# Adjusting strain along [001] under uniaxial stress to reach a target volume per atom in ZrHf2TiS8 (C222)

Target for this search: a volume per atom of 23.249 Å³ for ZrHf2TiS8 (C222), within 0.006 Å³, set by choosing the strain along [001] under uniaxial stress. The runs are done with PBE in Quantum ESPRESSO 7.5. Runs are possible only at the following settings: 0, +1, +2 and +3 %.

The search begins at 0 %, which gives 23.215 Å³. At present the value is too low. Physics tells us that stretching a crystal usually gives it more volume, so +1 % comes next. Its result is 23.247 Å³. Being within the tolerance, this result concludes the search.